## Finding the biaxial strain in the (111) plane at which Be4TeO7 (F-43m) reaches a target minimum direct gap

The minimum direct gap of Be4TeO7 (F-43m) is to be brought to 3.40 eV, within 0.01 eV, by choosing the biaxial strain in the (111) plane. The calculations use GPAW 26.7.0 with HSE06@PBE. Relaxation of the crystal structures had been done with PBEsol before the present calculations. Calculations can be done at -1.5, -1, -0.5 and 0 % and at no other setting.

A first calculation at 0 % yields 3.29 eV. A value that is too low at the outermost setting leaves a single direction open. The search therefore continues with -1 % and obtains 3.40 eV. This is within the tolerance, and the search ends.